The question was which of 12 crystals that contain calcium had a volume per atom of 16.99 Å³, within 0.60 Å³. It was answered by MACE-MPA-0 calculations in MACE 0.3.16, one candidate after another.

The table below gives the known mean atomic mass of each candidate.

| candidate | structure | mean atomic mass (u) |
|---|---|---|
| CaTi4Se8 | R-3m | 66.41 |
| Ca3SiSe | P3m1 | 45.46 |
| Ca3Ti2SnO9 | Cm | 31.91 |
| CaLa2CdAg4 | P4/mmm | 107.72 |
| CaTiB4C4 | P4/m | 17.92 |
| SrCaScTcO6 | F-43m | 36.56 |
| Ba2CaOsO6 | Fm-3m | 60.10 |
| Ca6SiGeO2 | Imm2 | 37.32 |
| Ba2CaTi4PbO12 | I4/mmm | 45.27 |
| Ca3GeO | Imma | 41.77 |
| CaCdHg6S8 | P-42m | 100.78 |
| Ca4As2O | I4/mmm | 46.59 |

The choice of the next candidate was guided by earlier results for crystals that contain calcium: in these, a higher mean atomic mass was mostly found together with a larger volume per atom.

The search started from CaCdHg6S8, which gave 27.57 Å³. Since the value was too high, Ba2CaOsO6 was calculated next, as its mean atomic mass of 60.10 u was lower. The result was 15.15 Å³. From the last two results, a straight line pointed to a mean atomic mass of about 66.13 u. The remaining crystal closest to this was CaTi4Se8, with 66.41 u. Its result was 24.59 Å³. No crystal was found. Over three runs, the computed values, together with the search rule, narrowed the expected mean atomic mass to the range from 60.10 u to 66.41 u. No untried candidate lay in this range. The closest computed value was 15.15 Å³, for Ba2CaOsO6.